The aim is to find the pressure at which the lattice parameter a of NiCu3Ag2Sn2 (R3m) reaches 4.3917 Å, to within 0.0030 Å. This is determined from calculations with r2SCAN in the unnamed plane-wave code. The settings open to calculation are limited to 0, 1.5, 3 and 4.5 GPa.

At 0 GPa, the first calculation gives 4.4112 Å. At this stage the result is too high. It is known that pressure usually shortens the lattice parameters, so the search moved to 1.5 GPa, which gave 4.3968 Å. Still short of the target, though in the right direction. Going further, to 4.5 GPa, gives 4.3686 Å. The target lies between the results at 1.5 GPa and 4.5 GPa, so the next run is at 3 GPa, between the two. It gives 4.3825 Å. The target of 4.3917 Å falls between the results of two adjacent settings, 1.5 GPa and 3 GPa, and no available setting lies between these. Neither result is within the tolerance. The best available is 1.5 GPa, giving 4.3968 Å, and a straight-line estimate places the target near 2.0 GPa.